Sought is the biaxial strain in the (110) plane that brings the maximum zone-centre phonon frequency without LO shift of SiC (zinc blende) to 784.08 cm⁻¹, to within 0.80 cm⁻¹, as calculated with PBEsol in the unnamed plane-wave code. Only the following settings are available: 0, +0.5, +1 and +1.5 %.

Run one is made at +1.5 % and gives 774.42 cm⁻¹.

Result of the first run: too low, at an extreme setting. That leaves the settings on one side only. Next: +0.5 %, which gives 782.29 cm⁻¹.

Not far enough yet, so the search continues past the last setting to 0 %, with 786.34 cm⁻¹.

Conclusion: no setting meets the target. 0 % and +0.5 % are neighbours, and the target of 784.08 cm⁻¹ falls between their results without either coming within the tolerance. Closest is +0.5 % at 782.29 cm⁻¹, and linear interpolation puts the target near +0.28 %.